**Finding a target lattice parameter a for GaBP2 (P3m1) by varying the pressure**

At which pressure does the lattice parameter a of GaBP2 (P3m1) reach 3.4532 Å, within 0.0030 Å? We answer this with calculations using PBEsol in VASP. Runs are available at 0, 1.5, 3 and 6 GPa and at no other settings.

We start at 0 GPa and get 3.4882 Å.

It helps to recall that pressure usually shortens the lattice parameters. With the value too high, this points us toward 3 GPa, which gives 3.4552 Å.

That is within the tolerance, and no further runs are needed.